Question: at what biaxial strain in the (100) plane is the minimum direct gap of Ga3As2P (Pmm2) equal to 1.73 eV, within 0.03 eV? Method: HSE06@PBE calculations with GPAW 26.7.0. The crystal structures were relaxed beforehand with another method, PBEsol. The choice is limited to 0, +1, +2 and +3 %, the only settings at which runs can be made.

We start at +3 % and get 1.09 eV. The first result, taken at an end of the range, was too low. That leaves settings on one side only, so we go on with +2 %, which yields 1.32 eV.

A straight line through the last two runs reaches the target at about +0.2 %. The nearest available setting is 0 %, which gives 1.74 eV. This meets the target of 1.73 eV: 0 % gives 1.74 eV, and the search ends after three runs.